For SnS2 (P6_3mc), the pressure giving a mean nearest-neighbour distance of 2.537 Å (within 0.002 Å) is determined by r2SCAN+rVV10 calculations in VASP 6.6.1. Runs can be made at 0, 2, 4, 6 and 8 GPa and at no other settings.

A first run at 0 GPa gives 2.572 Å. The current value is too high, and pressure usually brings the atoms closer together. The search therefore moves to 2 GPa, which yields 2.559 Å. A straight line through the two latest results meets the target near 5.4 GPa, so 6 GPa is run next. It gives 2.538 Å. The result meets the target of 2.537 Å within tolerance, so the search stops here, after three runs.